For Si5Ge6Pb (Cm), the share of Ge replaced by C that gives a lattice parameter c of 7.4134 Å, within 0.0800 Å, is sought with LDA calculations in CP2K 2026.2. The search is limited to runs at 0, 33.3, 50, 83.3 and 100 %.

Starting at 100 % gives 6.3093 Å. The first run sat at the edge of the settings and fell short. Only one side is left to try. 83.3 % comes next and yields 6.5951 Å. A linear estimate from the last two runs puts the target near 35 %. The closest setting, 33.3 %, yields 7.3917 Å. This is within tolerance of the target, 7.4134 Å, and the search ends after three runs.